Identification of a crystal with the required Young's modulus among crystals of space group P4/mmm

Among 11 crystals of space group P4/mmm, one with a Young's modulus of 117.31 GPa within 7.00 GPa is searched for. Each candidate is calculated in turn with PET-OMAD-S using UPET 0.3.1. For each candidate, the mean nearest-neighbour distance from previous calculations is shown in the table below.

| candidate | mean nearest-neighbour distance (Å) |
|---|---|
| SrAg | 3.33 |
| K2BrCl | 3.20 |
| SrAuO2 | 2.25 |
| YScS2 | 2.66 |
| K2PtBr4 | 2.70 |
| Zn3SnTe4 | 2.83 |
| RhRu | 2.66 |
| Co2IrSi3 | 2.42 |
| LiAgCl2 | 2.66 |
| Ti2TaAl5 | 2.76 |
| K2ICl | 3.34 |

In choosing among the candidates, use is made of the observation that, for crystals of space group P4/mmm, a larger mean nearest-neighbour distance mostly goes with a lower Young's modulus.

Zn3SnTe4 is calculated first, giving 53.88 GPa. Since the value is too low, YScS2 is calculated next for its smaller mean nearest-neighbour distance of 2.66 Å. The result is 120.36 GPa. With two runs made in total, this crystal is identified as the one sought.